Crystals of four elements: selection of a crystal with a given minimum direct gap

Among 12 crystals of four elements, a crystal with a minimum direct gap of 3.0 eV ± 0.2 eV is sought. Candidates are calculated one after another using the unnamed code at the PBE level. For each candidate, the volume per atom has been obtained in earlier calculations. These values are listed here.

| candidate | volume per atom (Å³) |
|---|---|
| YScSi2O7 (C2) | 12.45 |
| BaCaTi2O6 (R3m) | 12.68 |
| ScAl3Ga2N6 (C2/m) | 9.40 |
| Au2BiSbSe4 (Cc) | 32.11 |
| AlGaSb4N6 (Cm) | 19.80 |
| CsTlSnF6 (P3m1) | 21.64 |
| Cd2PbSe2S (I-4m2) | 31.73 |
| MgCd3HgTe5 (Imm2) | 36.00 |
| Ca2ZrTiO6 (P4/mmm) | 12.92 |
| Al2Ga2AsP3 (Amm2) | 21.53 |
| Sn4PbTe4Se (I4mm) | 32.74 |
| CsAu3SbCl (P3m1) | 35.80 |

In earlier results for crystals of four elements, the volume per atom and the minimum direct gap mostly move in opposite directions: a larger volume per atom goes with a smaller minimum direct gap. This trend is used in selecting the next candidate.

1. MgCd3HgTe5 was calculated first and yielded 0.5 eV.
2. Being below the target, the result points to a smaller volume per atom. For AlGaSb4N6 (volume per atom 19.80 Å³), the calculation gave 1.2 eV.
3. To bring the value up, the next pick had a smaller volume per atom. It was ScAl3Ga2N6, whose volume per atom was 9.40 Å³, and the result was 3.0 eV.

The value falls within the tolerance, so the search was stopped at this crystal.